From 12 films with (001) faces that contain silicon, a crystal with a density of states near the Fermi level of 1.243 states/eV per atom, within 0.020 states/eV per atom, was sought. Each candidate was calculated individually with PBE in Quantum ESPRESSO 7.5. Previously calculated values of the mean nearest-neighbour distance for the candidates are summarised below.

| candidate | crystal structure | film | mean nearest-neighbour distance (Å) |
|---|---|---|---|
| CoPdSi2(001) | P2_1 | 9.3 Å | 2.3477 |
| Ni3Si2Ge(001) | Pmmn | 9.5 Å | 2.3225 |
| ZrSi2(001) | Cmcm | 3.7 Å | 2.4908 |
| ZrHf2Si3(001) | – | 8 Å, Zr at the surface | 2.5589 |
| CaSi(001) | Cmcm | 3.9 Å | 2.6746 |
| Rh3SiGe2(001) | – | 10 Å, Si at the surface | 2.4078 |
| MoSi(001) | P2_13 | 7.3 Å | 2.5116 |
| PtIrSi2(001) | P2_1/m | 6.1 Å | 2.3958 |
| WSi2(001) | I4/mmm | 7.9 Å | 2.5644 |
| NbPdSi(001) | Pnma | 3.7 Å | 2.4760 |
| PdSi(001) | P2_13 | 7.3 Å | 2.4773 |
| Ti2PtRu2Si(001) | – | 7 Å, Pt at the surface | 2.4688 |

The choice was guided by earlier results for films with (001) faces that contain silicon, in which a larger mean nearest-neighbour distance mostly went with a higher density of states near the Fermi level. A first calculation for Ti2PtRu2Si(001) yielded a density of states near the Fermi level of 0.692 states/eV per atom. Since the value fell short of the target, the next candidate had a larger mean nearest-neighbour distance. This was CaSi(001) (2.6746 Å), which gave 1.236 states/eV per atom. The target was reached with CaSi(001), which gave 1.236 states/eV per atom after two runs in total.